# Which of the crystals of two elements reaches the wanted density of states near the Fermi level?

This report follows a search among 10 crystals of two elements. The target is a density of states near the Fermi level of 0.78 states/eV per atom within 0.02 states/eV per atom, and we calculate each candidate with PBEsol in Elk. These calculations start from structures that we relax beforehand with PBE+D3(BJ). Below, we list the mean atomic mass of each candidate, available before the search.

| candidate | mean atomic mass (u) |
|---|---|
| RuS2 (CdI2 type) | 55 |
| RuS2 (P6_3/mmc) | 55 |
| WS2 (CdI2 type) | 83 |
| VSe2 (CdI2 type) | 70 |
| TaS2 (CdI2 type) | 82 |
| TaSe2 (P6_3/mmc) | 113 |
| NbS2 (CdI2 type) | 52 |
| PtSe2 (CdI2 type) | 118 |
| PtTe2 (CdI2 type) | 150 |
| TiSe2 (CdI2 type) | 69 |

The search relies on earlier results for crystals of two elements, in which a higher mean atomic mass mostly comes with a lower density of states near the Fermi level. The first candidate is RuS2 (P6_3/mmc), and its density of states near the Fermi level comes out at 0.93 states/eV per atom. Too high. We therefore turn to VSe2, whose mean atomic mass is higher at 70 u, and obtain 0.77 states/eV per atom. This crystal is the one the search looks for, so it ends here.